**Finding the strain along [11-20] under uniaxial stress that gives Ru (hcp) a set Fermi velocity**

Find, with LDA in FLEUR MaX-R8.1, the strain along [11-20] under uniaxial stress that gives Ru (hcp) a Fermi velocity of 6.44 ×10⁵ m/s within 0.01 ×10⁵ m/s. The geometries come from an earlier relaxation with r2SCAN. Only the settings -1.5, -0.75, 0, +0.75 and +1.5 % are available for runs.

The first run, at 0 %, gives 6.47 ×10⁵ m/s. This is too high. To find the direction, a second run at -1.5 % gives 6.52 ×10⁵ m/s.

The last two runs, joined by a straight line, point to about +0.90 %. At +0.75 %, the closest available, the result is 6.44 ×10⁵ m/s. The target of 6.44 ×10⁵ m/s is met within the tolerance, and the search stops here.